# Selecting from films with (110) faces by electron affinity

We seek, among 14 films with (110) faces, a crystal whose electron affinity is 4.0 eV to within 0.1 eV. Each candidate is calculated in turn using PBE in VASP. The table lists the band gap of every candidate, taken from earlier calculations.

| candidate | crystal structure | film | band gap (eV) |
|---|---|---|---|
| Sc4AlN5(110) | I4/mmm | 8.9 Å | 0.434 |
| YNbO4(110) | C2/c | 9.6 Å | 3.490 |
| GeSe2(110) | I-42d | 6.4 Å | 1.442 |
| CsI(110) | rock salt | 11.1 Å | 3.462 |
| Si2N2O(110) | Cmc2_1 | 18.9 Å | 3.677 |
| Cs2KScCl6(110) | Fm-3m | 7.8 Å | 4.072 |
| MgPb2Te2Se(110) | I4mm | 6.3 Å | 0.674 |
| MgO(110) | – | 14 Å, Mg at the surface | 2.089 |
| CsTlBrCl(110) | P4mm | 3.4 Å | 3.231 |
| Si(110) | diamond | 7.7 Å, H-capped | 1.240 |
| KBH4(110) | F-43m | 4.7 Å | 5.436 |
| HgTe(110) | zinc blende | 14.1 Å | 0.263 |
| Sc2InN3(110) | I4/mmm | 9.2 Å | 1.047 |
| K2SiF6(110) | Fm-3m | 5.8 Å | 6.676 |

In earlier results for films with (110) faces, crystals with a larger band gap mostly have a smaller electron affinity. This rule, which applies to films with (110) faces, directs the search.

Start with CsI(110). The result is 1.7 eV.

The result falls short of the target. We therefore choose HgTe(110), whose band gap is smaller (0.263 eV), and obtain 4.7 eV.

The line through the two most recent results reaches the target near a band gap of 1.009 eV. We take Sc2InN3(110) (1.047 eV) and obtain 3.0 eV.

Drawing a straight line through the last two points gives a target band gap of about 0.586 eV. The candidate closest to this is MgPb2Te2Se(110), with 0.674 eV. It yields 3.9 eV.

The result for MgPb2Te2Se(110), 3.9 eV, satisfies the condition. The search ends after four runs.